### Share of Zr replaced by Sc as a means of setting the bulk modulus of ZrRu (CsCl type)

Using Quantum ESPRESSO at the PBEsol level, we search for the share of Zr replaced by Sc at which ZrRu (CsCl type) attains a bulk modulus of 177.7 GPa, to within 2.0 GPa. The search is restricted to the discrete settings 0, 25, 50, 75 and 100 %.

A first run is performed at 50 % and gives 182.0 GPa. The value is too high. Since one run alone does not show which way to proceed, a further run is made at 0 %, which yields 199.5 GPa. Since the last step led away from the target, the search moves to the other side, at 100 %, where the value is 156.6 GPa. The target lies between the results at 50 % and 100 %, so the next run is at 75 %, which yields 169.9 GPa. Although the results for the adjacent settings 50 % and 75 % enclose the target of 177.7 GPa, neither is sufficiently close. The search therefore ends without a match, the best result being 182.0 GPa for 50 %. Interpolating linearly gives an estimate of roughly 59 %.